Among 11 crystals of space group R3 that contain oxygen, the workflow seeks one with a band gap within 0.100 eV of 1.182 eV, calculating the band gap with LDA in SIESTA 5.4.2 for one candidate at a time. All calculations use structures relaxed earlier with PBEsol. The mean atomic mass is available for all candidates beforehand:

```
candidate       mean atomic mass (u)
MnFeBi2O6                       62.5
KLiTaNbO6                       41.6
Li2NbBiO6                       41.2
Na2Li2Ta3NbO12                  44.4
AlIn3O6                         46.7
Zn2GeSnO6                       41.8
Y3ScO6                          40.8
K2NbBiO6                        47.6
Ta3MoO6                         73.5
Li4Ta3NbO12                     42.8
Na2Li2TaNb3O12                  35.6
```

For crystals of space group R3 that contain oxygen, the band gap is mostly smaller where the mean atomic mass is higher, according to earlier results. The next candidate is chosen on this basis.

1. First, Ta3MoO6 is calculated. Its band gap is 0.000 eV.
2. This is too low, so the next candidate has a lower mean atomic mass: K2NbBiO6, with 47.6 u. It gives 1.218 eV.

With this crystal the target 1.182 eV is met, and the search ends after two runs.